Goal: find which of 10 crystals of space group R-3m that contain carbon has a quasiparticle mass enhancement of 1.086, within 0.009. The quasiparticle mass enhancement is calculated for one candidate at a time with PBEsol+DMFT in w2dynamics. The crystal structures had been relaxed with r2SCAN before these calculations. DMFT describes the paramagnet at 600 K.

Maximum instantaneous d-shell moment of each candidate, from earlier calculations:

| candidate | max. instantaneous moment of a d shell (μB) |
|---|---|
| ZrNbC2 | 1.65 |
| Fe4C3O | 2.13 |
| V2AlC | 1.80 |
| Nb2AlC | 1.70 |
| ScNbC2 | 1.63 |
| TiNbC2 | 1.65 |
| NbVC2 | 1.75 |
| Ti2GaC | 1.55 |
| V2GaC | 1.80 |
| Nb2GaC | 1.69 |

For crystals of space group R-3m that contain carbon, earlier calculations found a larger quasiparticle mass enhancement mostly where the maximum instantaneous d-shell moment is larger. The next candidate is picked on that basis.

Fe4C3O is calculated first and gives 2.570. The value lies above the target. A smaller maximum instantaneous d-shell moment is called for, and ScNbC2, at 1.63 μB, gives 1.014. To raise the result, the next crystal has a larger maximum instantaneous d-shell moment: ZrNbC2, at 1.65 μB. Its calculation gives 1.037. Since the value is too low, Nb2GaC is tried next for its larger maximum instantaneous d-shell moment of 1.69 μB. It gives 1.073. Linear estimate from the last two results: a maximum instantaneous d-shell moment of about 1.70 μB. Next is Nb2AlC (1.70 μB), the closest left, with 1.083. With 1.083 for Nb2AlC, the search ends after five runs.